### Selecting from films with (11-20) faces by surface energy

Among 12 films with (11-20) faces, one with a surface energy of 0.35 J/m² (tolerance 0.06 J/m²) is sought. Each candidate is calculated separately, PET-OMat-S in UPET 0.3.1. Known mean nearest-neighbour distances of the candidates, from earlier calculations:

\begin{tabular}{lrrr}
\hline
candidate & crystal structure & film & mean nearest-neighbour distance (Å) \\
\hline
Sn5Te4Se(11-20) & R-3m & 6.6 Å & 2.9427 \\
Ga3Sb2As(11-20) & P3m1 & 4.2 Å & 2.5407 \\
SrSb2O6(11-20) & P-31m & 5.4 Å & 1.9932 \\
TiTaSi2(11-20) & R-3m & 3.6 Å & 2.4692 \\
NaAuTe(11-20) & P6\_3/mmc & 7.1 Å & 2.7846 \\
Ga3InC3(11-20) & P-6m2 & 3.4 Å & 1.9625 \\
TiWPC(11-20) & R3m & 9.4 Å & 2.1867 \\
Si3SnC4(11-20) & P3m1 & 8.0 Å & 1.8757 \\
ScGaN2(11-20) & P3m1 & 5.1 Å & 1.9554 \\
Si3PbC4(11-20) & P3m1 & 4.8 Å & 1.8543 \\
WMo3N4(11-20) & P-6m2 & 4.3 Å & 2.0637 \\
LuRuS2(11-20) & R-3m & 7.7 Å & 2.4392 \\
\hline
\end{tabular}

For films with (11-20) faces, earlier results link mean nearest-neighbour distance and surface energy: where the mean nearest-neighbour distance is larger, the surface energy is mostly lower. This sets the order of the search.

1. The first candidate is Si3PbC4(11-20). Its surface energy comes out as 1.61 J/m².
2. To bring the value down, Ga3Sb2As(11-20) is chosen for its larger mean nearest-neighbour distance (2.5407 Å). Result: 0.37 J/m².

The result is close enough to 0.35 J/m², and the search ends with this crystal.